**Finding the right pressure for the mean nearest-neighbour distance of MoP (WC type)**

The question was at which pressure the mean nearest-neighbour distance of MoP (WC type) reaches 2.4489 Å, to within 0.0010 Å. I've tried to answer it with SevenNet-0 calculations in SevenNet 0.13.0. We can run at 0, 2, 4 and 6 GPa, but not at anything in between or beyond those.

Starting at 0 GPa, I obtained 2.4635 Å. Because pressure usually brings the atoms closer together, a value that is too high tells you which side of the range to search. I therefore went to 2 GPa and got 2.4571 Å. Going by a straight line through the two most recent runs, the target should lie near 4.6 GPa. I used the nearest available setting, 4 GPa, which gave 2.4510 Å. That was the right direction but not far enough. Continuing to 6 GPa gave 2.4452 Å. None of the available settings gets within the tolerance. The target of 2.4489 Å sits between the results for 4 GPa and 6 GPa, adjacent settings, and the better of them is 4 GPa with 2.4510 Å. A linear interpolation suggests the target would be reached at about 4.7 GPa.